### A target formation energy sought across crystals of space group R3

This record addresses the following question: which of 9 crystals of space group R3 has a formation energy of −0.24 eV/atom, within 0.04 eV/atom? The formation energy is calculated for one candidate at a time with PBE in SIESTA 5.4.2.

Values of mean nearest-neighbour distance from earlier calculations are available for all candidates and are shown here.

| candidate | mean nearest-neighbour distance (Å) |
|---|---|
| Co3IrSi4 | 2.354 |
| PdPt3BiSb7 | 2.728 |
| PdPt3Bi7Sb | 2.797 |
| Co3PdSi4 | 2.359 |
| NiAuSn2 | 2.659 |
| KLiNb2O6 | 2.000 |
| VIr3O6 | 2.045 |
| Zn2GePbO6 | 2.003 |
| NiIr3Si4 | 2.443 |

The choice of candidate is guided by earlier results for crystals of space group R3: where the mean nearest-neighbour distance is larger, the formation energy is mostly higher as well.

1. The search starts with VIr3O6, which gives −0.91 eV/atom.
2. This result is too low. A crystal with a larger mean nearest-neighbour distance is therefore next. This is Co3IrSi4, with a mean nearest-neighbour distance of 2.354 Å. It gives −0.58 eV/atom.
3. A linear estimate from the last two results places the target near a mean nearest-neighbour distance of 2.672 Å. The closest remaining candidate is NiAuSn2, at 2.659 Å, which yields −0.08 eV/atom.
4. As the result exceeds the target, the next candidate should have a smaller mean nearest-neighbour distance. NiIr3Si4, with 2.443 Å, yields −0.56 eV/atom.

The search closes here without a result. According to the results collected and the rule used to guide the search, a crystal meeting the aim would have a mean nearest-neighbour distance from 2.443 Å to 2.659 Å, and no untried candidate lies in this range. The closest approach, −0.08 eV/atom, belongs to NiAuSn2.